I search for the thickness of a hydrogen-capped film with (001) faces that gives Si2Ge (C2/c) a band gap of 1.162 eV (tolerance 0.030 eV), calculating with HSE06@PBE in GPAW. Before these calculations I had relaxed all crystal structures with PBE. My calculations are restricted to 6.5, 9.7, 12.9 and 16.2 Å, so the answer has to come from those runs.

The first setting I try is 6.5 Å. Result: 1.716 eV. Result of the first run too high, and that run used the extreme setting at its end of the range. So I can only move one way. 12.9 Å gives 1.263 eV.

The step went the right way but fell short. At 16.2 Å, further on, I get 1.172 eV. The result matches the target of 1.162 eV closely enough, so I end the search.